Calculations with PET-OMat-S in UPET are used, one candidate at a time, to find which of 9 films with (10-11) faces reaches a surface energy of 1.425 J/m², allowing 0.060 J/m². For each candidate the mean nearest-neighbour distance is already known from earlier calculations, and these values are collected in the following table.

```
candidate      crystal structure    film  mean nearest-neighbour distance (Å)
Rh(10-11)                    hcp  10.3 Å                               2.6637
Fe3Re(10-11)            P6_3/mmc   8.8 Å                               2.4297
AgAu(10-11)                 R-3m  10.1 Å                               2.8767
NaHg2(10-11)              P6/mmm  10.7 Å                               3.1180
CdTiO3(10-11)                R-3  17.3 Å                               1.9440
Mo2N(10-11)                 R-3m  12.2 Å                               2.1086
Ta6Al7(10-11)               R-3m   4.4 Å                               2.6214
Ag6Au7(10-11)               R-3m   9.3 Å                               2.7992
MoB2(10-11)               P6/mmm   4.1 Å                               1.8712
```

Among films with (10-11) faces, a larger mean nearest-neighbour distance has generally gone together with a lower surface energy in earlier results, which helps to decide which candidate to try.

The first candidate is CdTiO3(10-11), with a calculated surface energy of 0.897 J/m².

The value is too low, which points to a smaller mean nearest-neighbour distance. The next choice, MoB2(10-11) at 1.8712 Å, yields 1.405 J/m².

This meets the target of 1.425 J/m² within the tolerance, so this crystal is the match, after two runs.